Among 10 crystals of space group R-3m, we look for a mean nearest-neighbour distance of 1.7406 Å within 0.0500 Å, running r2SCAN calculations in GPAW for one candidate at a time. The following table gives the known mean atomic mass for each candidate.

```json
[
  {"candidate": "Li4NiRu3O8", "mean atomic mass (u)": 32},
  {"candidate": "SiC", "mean atomic mass (u)": 20},
  {"candidate": "AlSb", "mean atomic mass (u)": 74},
  {"candidate": "NaTlO2", "mean atomic mass (u)": 65},
  {"candidate": "RbTaN2", "mean atomic mass (u)": 74},
  {"candidate": "ZrNbN2", "mean atomic mass (u)": 53},
  {"candidate": "LuTlSe2", "mean atomic mass (u)": 134},
  {"candidate": "Al3GaH12", "mean atomic mass (u)": 10},
  {"candidate": "NaHF2", "mean atomic mass (u)": 15},
  {"candidate": "Hf3SnS8", "mean atomic mass (u)": 76}
]
```

The search relies on earlier results for crystals of space group R-3m, in which a higher mean atomic mass mostly comes with a larger mean nearest-neighbour distance.

Our first calculation, for ZrNbN2, yields a mean nearest-neighbour distance of 2.2428 Å. The last value lies above the target, so the next candidate needs a lower mean atomic mass. We choose NaHF2 (15 u), which gives 1.4259 Å. A linear estimate from the last two results suggests a mean atomic mass of roughly 30 u. The closest remaining candidate is Li4NiRu3O8, with 32 u, whose calculation yielded 2.0718 Å. By linear estimate from the last two results, the target lies near a mean atomic mass of 23 u. The closest remaining candidate, SiC at 20 u, gives 1.7615 Å. This crystal meets the criterion, and the search closes.